# Searching crystals of space group Pmm2 for a chosen mean nearest-neighbour distance

The task is to find which of 9 crystals of space group Pmm2 has a mean nearest-neighbour distance of 2.1794 Å, within 0.0400 Å. The mean nearest-neighbour distance is calculated for one candidate at a time with LDA in Quantum ESPRESSO.

For every candidate, the mean atomic mass is known beforehand and given below.

| candidate | mean atomic mass (u) |
|---|---|
| Al2Ga2PN3 | 33 |
| La2ScV | 93 |
| In4As3N | 87 |
| RuWN2 | 78 |
| Zr2HfTiN4 | 58 |
| Y2ScNb | 79 |
| La2ScNb | 104 |
| Zr2HfMoN4 | 64 |
| La2ScTa | 126 |

For crystals of space group Pmm2, earlier results suggest that the mean nearest-neighbour distance is mostly larger when the mean atomic mass is higher. The choice of candidates follows this trend.

We start with Y2ScNb, which gives 3.1507 Å. Too high, so we choose a lower mean atomic mass. The next candidate is Al2Ga2PN3 (33 u), which gives 1.9695 Å. The target lies above this result, so the search continues with Zr2HfTiN4, which has a higher mean atomic mass of 58 u. It yields 2.1851 Å. This crystal therefore meets the target of 2.1794 Å, and the search is complete after three runs.